This section determines, by PBEsol calculations in Quantum ESPRESSO, the shear strain between [001] and [110] that brings the mean nearest-neighbour distance of AlSb (zinc blende) to 2.654 Å within 0.002 Å. The set of permitted settings is restricted to 0, +1.8, +3.6 and +5.4 %.

The search begins at 0 %, where the value obtained is 2.665 Å. An extreme setting was used first and gave a value above the target. The search is thus confined to the settings on the opposite side, of which +1.8 % is taken next. It yields 2.657 Å. The last step moved in the right direction but not far enough, so the next run is at +3.6 %, further on. It gives 2.649 Å. Between the neighbouring settings +1.8 % and +3.6 % the result passes 2.654 Å, yet both results lie outside the tolerance. The best available setting is +1.8 %, giving 2.657 Å. A linear estimate puts the target at roughly +2.5 %.